### Tuning the lattice parameter a of Y2Sc2AlN5 (Cm) by share of Sc replaced by Pb

Using VASP 6.6.1 with PBE, we search for the share of Sc replaced by Pb giving Y2Sc2AlN5 (Cm) a lattice parameter a of 10.83 Å, within 0.01 Å. Only the settings 0, 10, 16.67 and 25 % are available for runs.

The first run, at 0 %, gives 10.76 Å.
Since the opening run used a limiting setting and its value was too low, only one side is left to try. Running 16.67 % next gives 10.87 Å.
Drawing a straight line through the last two points puts the target near 10.6 %. We run the closest available setting, 10 %, and get 10.83 Å.
The search ends at 10 % with 10.83 Å, after three runs.